Tuning the density of HfNiSi (half-Heusler) by pressure

We searched for the pressure that brings the density of HfNiSi (half-Heusler) to 9.625 g/cm³ within 0.020 g/cm³, calculating each setting with PET-OMat-S in UPET. Calculations are available only at 0, 2, 4 and 8 GPa, so the answer is limited to these settings.

We started at 0 GPa, which gives 9.177 g/cm³. Given that pressure raises the density, a value that is too low points toward 4 GPa, and the run there gave 9.400 g/cm³. By a linear estimate from the last two results the target lies near 8.0 GPa, so the next run was at 8 GPa, the closest available, giving 9.612 g/cm³. That is close enough to the target, 9.625 g/cm³, and the search stops here after three runs.